At which biaxial strain in the (001) plane does TiCoSb (half-Heusler) have a mean nearest-neighbour distance of 2.55 Å, within 0.01 Å? This is determined with rVV10 calculations in Quantum ESPRESSO 7.5. The available settings are limited to -1.2, 0, +1.2 and +2.4 %. No other values can be run.

A first calculation at 0 % yields 2.57 Å. The value is too high. Since stretching a crystal usually moves its atoms apart, the next run uses -1.2 %, which gives 2.55 Å. With this result inside the tolerance, the search ends. It took two runs.